**Search among crystals of space group Cm for a crystal with a given formation energy**

Aim: a crystal among 12 crystals of space group Cm with a formation energy of −0.6909 eV/atom, within 0.0300 eV/atom. Method: PBEsol in the unnamed code, one candidate at a time.

From earlier calculations I already have the mean nearest-neighbour distance for every candidate:

```
candidate,mean nearest-neighbour distance (Å)
ScZnCuSe3,2.4246
Mg2CdHg3S6,2.4866
Ga3AlN4,1.9199
ZnBe2CdTe3Se,2.4075
Ag2Bi2Te3S3,2.6383
Ga3InSb2AsP,2.4840
Sc2Pb2Te5,2.9292
Ta5CrSi3C3,2.2246
TiVW2O8,1.8743
GaIn4Sb3As2,2.6502
Cs2LiGaH5F,1.9696
Sn2Pb4Te3Se3,3.0087
```

For crystals of space group Cm, earlier results show the mean nearest-neighbour distance and the formation energy mostly rising together: a larger mean nearest-neighbour distance, a higher formation energy. I choose the candidates with this in mind.

The first candidate is ZnBe2CdTe3Se, which gives −0.4283 eV/atom.

With the result above the target, I go to a smaller mean nearest-neighbour distance and calculate Cs2LiGaH5F (1.9696 Å). It gives −0.6941 eV/atom.

With this crystal the target is met, and I end the search after two runs.